The task is to bring the volume per atom of ZrHfSiGeO8 (I-4) to 10.068 Å³, within 0.004 Å³, by changing the strain along [100] under uniaxial stress. Each run is a PET-MAD-S 1.6+D3(BJ) calculation in UPET. The available settings are 0, +0.75, +1.5 and +2.25 %. Runs at any other setting are not possible.

The first run, at +2.25 %, gives 10.096 Å³. So far the result is too high. Because stretching a crystal usually gives it more volume, the next setting is +1.5 %. It gives 10.068 Å³. This meets the target. At +1.5 %, the value is 10.068 Å³. The search took two runs.